## Target volume per atom in crystals that contain barium

We search 15 crystals that contain barium for a volume per atom of 14.3 Å³, within 0.2 Å³. One candidate is calculated at a time, with PBE+U in VASP.

Candidates and their known mean atomic mass:

```
candidate     structure  mean atomic mass (u)
Ba5CoPb3O12          Cm                  74.2
Ba2CaMoO6         Fm-3m                  50.7
BaLuNi2O5        P4/mmm                  56.6
Ba3LaNiO6          R-3c                  64.1
BaSmMnO4           Aem2                  58.1
Ba2La2V4O11        Cmmm                  49.1
RbBa2V3O10       P4/mmm                  42.1
Ba2CrCoO5          Ima2                  51.7
Ba2GdWO6         I4/mmm                  71.2
Ba5Ti4VO15         Cmmm                  46.8
Ba2Ca2GdGe9         R3m                  83.3
Ba2SrCr2O7       I4/mmm                  48.2
Ba4CrMo2O12        R-3m                  51.9
Ba3VAgO6           R-3c                  60.6
Ba2Pr2Co4O11     I4/mmm                  51.0
```

Earlier results for crystals that contain barium show that those with a higher mean atomic mass mostly have a larger volume per atom. This guides the choice. The search begins with Ba2GdWO6, which gives 15.8 Å³. Too high. We pick a candidate with a lower mean atomic mass, Ba3LaNiO6 (64.1 u). The result is 17.0 Å³. The result for Ba3LaNiO6 does not follow the rule of thumb. So mean atomic mass does not explain everything. The search continues. As the result is too high, the search moves to a lower mean atomic mass, choosing Ba4CrMo2O12 (51.9 u). This gives 13.9 Å³. Below the target, so we move to a higher mean atomic mass. BaLuNi2O5 has 56.6 u and gives 12.5 Å³. BaLuNi2O5 goes the wrong way. The mean atomic mass alone does not decide the result. We continue. Since the result is below the target, I picked Ba3VAgO6, with a higher mean atomic mass of 60.6 u. Its result is 16.2 Å³. A linear estimate from the last two results gives a mean atomic mass of about 58.5 u. The closest remaining candidate is BaSmMnO4, at 58.1 u. The result is 14.5 Å³. This crystal meets the target of 14.3 Å³. The search ends here.